Selecting one of the crystals of space group R3m that contain sulfur by its density

A density of 5.739 g/cm³, within 0.100 g/cm³, is sought among 10 crystals of space group R3m that contain sulfur. Candidates are calculated one after another with r2SCAN in the unnamed code. For all candidates, the mean atomic mass is known in advance. The values are as follows.

| candidate | mean atomic mass (u) |
|---|---|
| AlCdAsS | 61.6 |
| CuGeAsS | 60.8 |
| Zn5Cd2Te6S | 96.4 |
| HfAgS2 | 87.6 |
| Cu3TeS3Cl | 56.2 |
| MgGaInS4 | 48.2 |
| Zn3Hg2S5 | 75.8 |
| HfTeS | 112.7 |
| Cd2Pb2TeS3 | 107.9 |
| Be3CdTe2S2 | 57.3 |

Earlier results for crystals of space group R3m that contain sulfur show that those with a higher mean atomic mass mostly have a higher density. This trend guided the choice of candidates.

The first calculation, for MgGaInS4, gives 3.701 g/cm³. This lies below the target. A higher mean atomic mass is needed. HfAgS2 has 87.6 u and gives 7.586 g/cm³. A linear estimate from the last two results gives a mean atomic mass of about 68.9 u. The closest remaining crystal is Zn3Hg2S5, at 75.8 u. Its result is 5.724 g/cm³. At 5.724 g/cm³, Zn3Hg2S5 meets the target of 5.739 g/cm³. This took three runs in all.